### Finding a target ionisation energy among films with (100) faces

The task: among 9 films with (100) faces, find one with an ionisation energy of 7.1 eV, within 0.1 eV. Each candidate is calculated in turn with r2SCAN+rVV10 in the unnamed plane-wave code. Structure relaxation was done separately, with PBEsol. We start from earlier calculations. They give the following band gap for the candidates.

```
candidate	crystal structure	film	band gap (eV)
Ga5Sb3As2(100)	–	8 Å, As at the surface	0.956
TaCrO4(100)	Pmn2_1	9.1 Å	1.003
SiGeN2O(100)	P2_1	19.2 Å	3.582
TiVO4(100)	P-42_1m	9.1 Å	0.317
Ga5Sb3AsP(100)	–	8 Å, P at the surface	1.016
SrYCoO4(100)	I4mm	7.4 Å	0.288
Mg4ZnO5(100)	C2/m	4.3 Å	0.880
Al3Ga2Sb5(100)	C2	9.7 Å	0.562
NaLiAl2Se4(100)	C222_1	9.1 Å	1.390
```

The choice is guided by earlier results. In films with (100) faces, a larger band gap mostly comes with a higher ionisation energy.

The first candidate is SrYCoO4(100). Its ionisation energy comes out at 3.4 eV. That is too low. So a crystal with a larger band gap comes next: NaLiAl2Se4(100), whose band gap is 1.390 eV. It gives 5.0 eV. The value is below the target. Next is SiGeN2O(100), with a larger band gap of 3.582 eV. It gives 7.1 eV. Close enough. This is the crystal with a result near 7.1 eV, and no more candidates are needed.